Calculations with r2SCAN, run in VASP, are used to find the share of Si replaced by Ge at which Pd3PtSi4 (Cmc2_1) has a lattice parameter b of 12.42 Å to within 0.01 Å. The choice of setting is confined to 0, 25, 50, 87.5 and 100 %.

The search starts at 50 %, which gives 12.32 Å.

The result falls short of the target. To find the direction, a second run is made at 87.5 %, which gives 12.42 Å.

This is within the tolerance, so the search ends.